# PbSb2O6 (P-31m): pressure required for a specified band gap

The task is to find the pressure at which the band gap of PbSb2O6 (P-31m) reaches 2.459 eV, within 0.006 eV. Each run is an r2SCAN calculation in VASP 6.6.1. Calculations can be performed at 0, 1.5, 3, 4.5 and 6 GPa only.

Starting at 0 GPa, the run returns 2.538 eV. With the first run at an end of the range and its value too high, only one direction is left to explore. The workflow continues with 3 GPa: 2.475 eV. Not far enough yet, so the search continues in the same direction to 6 GPa, which gives 2.414 eV. The target lies between the results at 3 GPa and 6 GPa, so the next run is at 4.5 GPa, between them. It gives 2.446 eV. Between 3 GPa and 4.5 GPa the result passes the target of 2.459 eV, but both values stay outside the tolerance and no further setting is available. The best result is 2.446 eV, at 4.5 GPa. A straight line through the two results reaches the target at about 3.8 GPa.

All runs from the steps above are collected in the following table in chronological order.

| pressure (GPa) | band gap (eV) |
|---|---|
| 0 | 2.538 |
| 3 | 2.475 |
| 6 | 2.414 |
| 4.5 | 2.446 |